The aim here is to find the thickness of a film with (100) faces at which the density of states near the Fermi level of TaSiAs (P4/nmm) reaches 0.78 states/eV per atom, within 0.02 states/eV per atom. This is done with calculations using r2SCAN in VASP. No settings other than 5.2, 7, 8.7 and 10.4 Å can be used in the calculations.

A first run is made at 8.7 Å, and it gives 0.44 states/eV per atom.

This is lower than the target. To see which direction helps, a second run is made at 5.2 Å, with a result of 0.77 states/eV per atom.

The result is within the tolerance, so the search is complete after two runs.